A hunt through crystals that contain magnesium for a target longitudinal speed of sound

Out of 11 crystals that contain magnesium, which one comes to a longitudinal speed of sound of 5.2 km/s, within 0.1 km/s? We check the candidates one after another with PBEsol in Quantum ESPRESSO. Previous calculations provide a starting point: the volume per atom of each candidate, shown here.

| candidate | structure | volume per atom (Å³) |
|---|---|---|
| Mg3GaN | Pm-3m | 15.44 |
| Mg2SeS | P-4m2 | 24.27 |
| Mg5ZnSe6 | C2/m | 19.91 |
| MgZnSe2 | P-4m2 | 24.16 |
| Mg4SiSnO8 | F-43m | 10.42 |
| CaMg2N2 | P-3m1 | 13.01 |
| KMgH3 | cubic perovskite | 12.51 |
| Mg5Se4S | Immm | 19.66 |
| MgAlSe2I | P2/m | 27.00 |
| Mg2RuH6 | Fm-3m | 7.90 |
| Mg2TeSe | R-3m | 22.91 |

Earlier results for crystals that contain magnesium offer a useful guide: those with a larger volume per atom mostly have a lower longitudinal speed of sound. Our first calculation, for Mg3GaN, gives 6.7 km/s. The result is above the target, so we turn to a crystal with a larger volume per atom, namely Mg2TeSe (22.91 Å³), which gives 4.8 km/s. A straight line through the last two results puts the target at a volume per atom of about 21.34 Å³. Of the crystals left, Mg5ZnSe6 comes closest, at 19.91 Å³, and it gives 5.2 km/s. So this is the crystal we set out to find, and it took three runs to get there.